Here I looked for the pressure that gives Ti (P6/mmm) a volume per atom of 17.1 Å³, allowing a deviation of 0.1 Å³. All runs used CHGNet 0.3.0 in the chgnet package. Keep in mind that we can only run the calculations at 0, 3, 6 and 12 GPa, so the answer has to be one of those settings.

A first run at 3 GPa gives 16.7 Å³. The current result is too low, and pressure lowers the volume per atom. Putting those two together, the next setting to try was 0 GPa. It gave 17.4 Å³. No setting hits the target. The results for 0 GPa and 3 GPa, which are neighbours in the range, bracket 17.1 Å³, but neither is within the tolerance. The closer of the two is 0 GPa, at 17.4 Å³. A straight line between them reaches 17.1 Å³ at about 1.3 GPa.